# Selection from crystals of space group Cm by minimum direct gap

The search covers 11 crystals of space group Cm, with a target minimum direct gap of 3.516 eV and a tolerance of 0.100 eV. The minimum direct gap of one candidate at a time is calculated with PBE0@PBE in GPAW 26.7.0. The crystal structures had been relaxed beforehand with rev-vdW-DF2.

The candidates and their known mean atomic mass are as follows.

```
candidate,mean atomic mass (u)
Sn3PbO4,78
CdSn3O4,67
CdSnI3Br,115
Mg2GeSnO4,38
GeBiSbSe4,103
Ge3Pb5O8,86
GeSn3O4,62
GeBiSbS4,76
Al3GaB2N6,21
ZnSnO2,54
GePbO2,78
```

Earlier results for crystals of space group Cm show that a higher mean atomic mass mostly comes with a smaller minimum direct gap. This trend guides the choice of candidates. The first candidate is Mg2GeSnO4, with a calculated minimum direct gap of 3.948 eV. The value lies above the target, so ZnSnO2, whose mean atomic mass is higher at 54 u, is calculated next. It gives 3.524 eV. The search ends here, since this crystal meets the target within the tolerance.